**Reaching a chosen mean nearest-neighbour distance in Ti3NiSi4 (Pm) by adjusting strain along [010] under uniaxial stress**

Calculations with LDA in VASP 6.6.1 are used to determine the strain along [010] under uniaxial stress at which the mean nearest-neighbour distance of Ti3NiSi4 (Pm) comes to 2.4144 Å, within a tolerance of 0.0006 Å. The calculations, however, can only be carried out at 0, +0.5, +1 and +1.5 %, and at no other settings.

At 0 %, the initial run gives a value of 2.4071 Å. The result up to this point is too low. It is known that stretching a crystal usually moves its atoms apart, so the setting has to be shifted accordingly, and with +0.5 % the calculation gives 2.4099 Å. A linear estimate from the last two runs places the target at roughly +1.30 %, so the next run is at the nearest available setting, +1.5 %. It gives 2.4158 Å. Because the target falls between the values found at +0.5 % and +1.5 %, we next try +1 %, which gives 2.4128 Å. Although the target of 2.4144 Å lies between the results for +1 % and +1.5 %, which are neighbours among the available settings, neither result is within the tolerance, so no setting meets the requirement. The nearest is +1.5 %, giving 2.4158 Å. Interpolating linearly between the two suggests that the target would be reached at roughly +1.27 %.